This search addresses the biaxial strain in its plane at which Bi5SbS9 (single layer) attains a mean nearest-neighbour distance of 2.7678 Å (tolerance 0.0006 Å), using CP2K at the PBE level. Runs could be performed at 0, +1, +2 and +3 % only.

The first run, at 0 %, gives 2.7559 Å.

The value obtained so far was too low. Since stretching a crystal usually moves its atoms apart, the search was moved to +1 %, where 2.7614 Å was obtained.

Linear estimation based on the last two runs gives a setting of about +2.2 %. The run at +2 %, the closest available, results in 2.7658 Å.

Since the target has not yet been reached, the setting is moved further in the same direction to +3 %, where 2.7679 Å is obtained.

With this value, the target of 2.7678 Å is reached within the tolerance after four runs, and the search was stopped.

The setting corresponding to exactly 2.7678 Å is estimated by interpolation at roughly +2.95 %.

The runs are summarized below in chronological order.

```
strain (%)  mean nearest-neighbour distance (Å)
0                                        2.7559
1                                        2.7614
2                                        2.7658
3                                        2.7679
```